At what share of Al replaced by Cd does the lattice parameter c of Al2Ni (CdI2 type) come to 6.0538 Å, within 0.0100 Å? Calculations with MACE-MPA-0 in MACE 0.3.16 answer this. The available settings are limited to 0, 5.56, 12.5 and 25 %.

The first run, at 25 %, gives 6.1896 Å.

The value from the first run, made at one end of the range of settings, is too high. The remaining candidates all lie on one side of it. Taking 12.5 % next, we get 6.0505 Å.

The result is close enough to the target, so we are done after two runs.

If we interpolate between the runs, the value would be exactly 6.0538 Å at roughly 12.80 %.